For Mg3As2 (Pn-3m), the biaxial strain in the (001) plane giving a band gap of 1.93 eV, with a tolerance of 0.02 eV, was searched for. The calculations were carried out at the PBE0 level using VASP. Structural relaxation had been performed with r2SCAN before the calculations reported here. Only the settings 0, +0.8, +1.6 and +2.4 % can be used for the runs.

At 0 %, a value of 2.17 eV was obtained in the first run.

A value above the target was obtained in the first run, which used a setting at one end of the range. The search is therefore continued on the one remaining side, with +0.8 %. The result is 2.06 eV.

According to a straight line through the last two runs, the target lies at about +1.75 %. The closest setting available, +1.6 %, gave 1.94 eV.

The tolerance is met, and the search is concluded with three runs in total.